**Searching crystals that contain magnesium for a chosen minimum direct gap**

Our task is to find a crystal. It should have a minimum direct gap of 2.057 eV, within 0.200 eV. The candidates are 10 crystals that contain magnesium, and we calculate them one by one with PBE0@PBE in GPAW. All structures had been relaxed in advance. That relaxation used PBEsol, a different method.

The table below lists the mean atomic mass of every candidate. These values are already known.

```
candidate,mean atomic mass (u)
Mg2ZrSnO6 (I4/m),35.5
MgCdS2 (P-4m2),50.2
Mg3CdF8 (Cmmm),28.1
MgCd3O4 (Amm2),53.2
Mg2Zn2Te3S (Cm),74.3
MgSiO3 (R-3),20.1
MgSiSb2 (I-42d),74.0
Mg3ZnO4 (I4/mmm),25.3
MgAl2O4 (spinel),20.3
Mg6Cd2Se3S5 (P3m1),48.0
```

For crystals that contain magnesium, a higher mean atomic mass mostly goes with a smaller minimum direct gap. Earlier results show this. It helps us pick the next candidate. Our first choice is Mg2ZrSnO6. For it we obtain 4.522 eV. This result is too high. So we pick a crystal with a higher mean atomic mass. We choose MgCd3O4, whose mean atomic mass is 53.2 u. It gives 2.349 eV. The value lies above the target. The next candidate should have a higher mean atomic mass. MgSiSb2 has 74.0 u, and it gives 2.053 eV. So this crystal matches the target of 2.057 eV. We can stop the search now.